We require the biaxial strain in the (0001) plane that brings the maximum zone-centre phonon frequency without LO shift of BN (wurtzite) to 1084.3 cm⁻¹ (tolerance 3.0 cm⁻¹). Runs were made with GPAW at the PBE level. The settings that can be calculated are -2.4, -1.2, 0, +1.2 and +2.4 %. Values in between cannot be run.

The initial run was made at -1.2 % and gave 1127.4 cm⁻¹. This is too high, and a single run does not show which way to go, so a second run was made at +1.2 %. It gives 1097.1 cm⁻¹.

A straight line through the last two runs suggests +2.2 %. The nearest setting that can be used is +2.4 %, giving 1083.0 cm⁻¹. This meets the target of 1084.3 cm⁻¹ within tolerance. The search is complete after three runs.